Search over pressure for a wanted density of AlF3 (R-3c)

The density of AlF3 (R-3c) is to reach 3.543 g/cm³ within 0.030 g/cm³. The pressure needed is found by calculations with PBE in VASP. Calculations can be run at 0, 2, 4, 6 and 8 GPa and at no other settings.

Starting at 4 GPa, the result is 3.313 g/cm³. 6 GPa comes next, because the value is too low and pressure raises the density. It yields 3.434 g/cm³.

A straight line through the last two results points to about 7.8 GPa. The nearest setting, 8 GPa, gives 3.535 g/cm³. That matches 3.543 g/cm³ within tolerance, and the search stops here, after three runs.